At which biaxial strain in the (0001) plane does the volume per atom of ScAlBi2O6 (R3) reach 12.73 Å³, within 0.03 Å³? PBEsol calculations in VASP answer this. No setting other than 0, +1, +2 and +3 % can be run.

A first calculation at 0 % yields 12.21 Å³.

The current result is too low. Because stretching a crystal usually gives it more volume, the step goes to +2 %. It gives 12.54 Å³.

A straight line through the last two runs reaches the target near +3.2 %. The nearest available setting is +3 %, which gives 12.71 Å³.

That meets the target 12.73 Å³ within the tolerance. Search complete after three runs.